## Biaxial strain in the (001) plane needed for Al3Cu3Ru4 (C2/m) to reach a target density of states near the Fermi level

The objective was a density of states near the Fermi level of 0.854 states/eV per atom (tolerance 0.004 states/eV per atom) for Al3Cu3Ru4 (C2/m), adjusted through the biaxial strain in the (001) plane. Runs were done in SIESTA 5.4.2 with LDA. The crystal structures had been relaxed with r2SCAN beforehand. Runs were restricted to -1.5, 0, +1.5 and +3 %.

At -1.5 %, the initial run yielded 0.771 states/eV per atom. Since the first run was already at the limit of the range and gave too low a value, the remaining settings all lay in one direction. +1.5 % was selected next. Result: 0.829 states/eV per atom.

A straight line through the last two runs reached the target at about +2.8 %. The nearest available setting was +3 %, which gave 0.852 states/eV per atom. The result met the target of 0.854 states/eV per atom within the tolerance, so no further runs were made.